Adjusting strain along [11-20] under uniaxial stress to reach a target mean nearest-neighbour distance in LiAg (P3m1)

The aim of this series is to determine at which strain along [11-20] under uniaxial stress the mean nearest-neighbour distance of LiAg (P3m1) reaches 2.734 Å, within 0.001 Å. Calculations with PET-OMat-S in UPET are used to answer this. It should be noted that results can be obtained only at 0, +1, +2 and +3 %.

The initial run was made at 0 % and produced 2.748 Å. The first run used the setting at one end of the range, and its value came out too high. That leaves only the settings on one side, so +1 % is tried next. It gives 2.743 Å. On a straight-line estimate through the last two results, the target lies at about +2.8 %. The next run was therefore made at +3 %, the nearest possible setting, and gave 2.733 Å. This lies within the tolerance of the target, and the search is concluded after three runs.